Here we're looking for the biaxial strain in the (001) plane that gives Al2Ga2As3P (P-4m2) a maximum zone-centre phonon frequency without LO shift of 422 cm⁻¹, within 1 cm⁻¹. The calculations are done with PBEsol in the unnamed plane-wave code. Keep in mind that the choices are -1, -0.5, 0, +0.5 and +1 %. We can't do a run at any other setting.

First try: 0 %, which gives 418 cm⁻¹. The value is below the target, but one run doesn't tell us which way to move. At +0.5 % we get 414 cm⁻¹. The linear estimate from the last two runs puts the target at about −0.50 %. At −0.5 %, the nearest option, we get 422 cm⁻¹. This result meets the target within the tolerance, and with three runs made, we're finished.

Putting all of those runs in one place, in order, gives the following table.

```
strain (%)	max. phonon at Γ, no LO shift (cm⁻¹)
0	418
0.5	414
-0.5	422
```